The target is a change in volume per atom of -0.839 % ± 0.100 % for HfW2CN2 (P3m1). The required pressure is found from PBEsol runs in VASP. Calculations are available only at 3, 6, 9 and 12 GPa.

A first calculation at 9 GPa yields -2.510 %.

The result lies below the target. To find the direction, we calculate at 3 GPa and obtain -0.876 %. This is within tolerance, and the search ends.